Electron affinity of films that contain aluminium and selection of a candidate

The aim is to identify which of 9 films that contain aluminium has an electron affinity of 3.18 eV, within 0.04 eV. The electron affinity is calculated for one candidate at a time with SCAN in GPAW. Prior to these calculations, the structures had been relaxed using PBEsol. The following values of band gap were taken from earlier calculations on the candidates.

| candidate | crystal structure | film | band gap (eV) |
|---|---|---|---|
| AlBPN(11-20) | R3m | 9.5 Å | 1.35 |
| Al3Ga2As3P2(010) | Cm | 7.9 Å | 1.42 |
| Al2GaAs3(11-20) | P3m1 | 8.0 Å | 1.32 |
| AlGa2P3(100) | Imm2 | 7.7 Å | 1.55 |
| Al2InAs3(100) | I-4m2 | 8.2 Å | 1.25 |
| AlH3(010) | Pnnm | 11.0 Å | 3.39 |
| GaAlN2(11-20) | P3m1 | 9.4 Å | 2.82 |
| AlGaSbP(11-20) | P3m1 | 12.3 Å | 0.93 |
| Al3As2P(010) | Cc | 6.0 Å | 0.40 |

Among films that contain aluminium, a larger band gap has mostly been found together with a smaller electron affinity in earlier results, and the search is guided accordingly. The search begins with AlGa2P3(100), giving 4.24 eV. To bring the value down, the search moved to a larger band gap: AlH3(010), with 3.39 eV, gave 3.19 eV. The target of 3.18 eV is thereby met within the tolerance, and this crystal is identified as the one sought.